## Finding a wanted mean nearest-neighbour distance among crystals that contain sulfur

Among 14 crystals that contain sulfur, I wanted to find one with a mean nearest-neighbour distance of 1.171 Å, allowing 0.020 Å. Rather than calculating all of them, I computed the mean nearest-neighbour distance with r2SCAN+rVV10 in the unnamed plane-wave code for one candidate after another. The following table shows the mean atomic mass for each candidate, known in advance.

| candidate | mean atomic mass (u) |
|---|---|
| InS (P-6m2) | 73.4 |
| Zn2SeS (C2/m) | 60.4 |
| SiPS3 (Pc) | 31.0 |
| ZnCd2S3 (Imm2) | 64.4 |
| Ge4TeSeSO (Pm) | 68.1 |
| NbMoSeS3 (Pm) | 60.7 |
| H12C11S (P-1) | 7.3 |
| Re4Te3Se3S2 (P3m1) | 119.1 |
| PtSO (P3m1) | 81.0 |
| HfPtSe2S2 (P2/m) | 99.3 |
| WMo2Te2Se2S2 (P3m1) | 94.8 |
| LiYS2 (I-42d) | 40.0 |
| ZnS (Cmcm) | 48.7 |
| Ge2Sn2TeSe2S (Pm) | 87.5 |

Earlier results for crystals that contain sulfur show that those with a higher mean atomic mass mostly have a larger mean nearest-neighbour distance. I use this to guide the choice of the next candidate.

The first candidate is PtSO, with a mean nearest-neighbour distance of 2.204 Å.

Since the value exceeds the target, the next candidate should have a lower mean atomic mass. I chose SiPS3 (31.0 u) and obtained 2.087 Å.

As the value is too high, I went on to H12C11S, whose mean atomic mass of 7.3 u is lower. The calculation gives 1.168 Å.

That matches the target of 1.171 Å, and the search among the crystals is complete.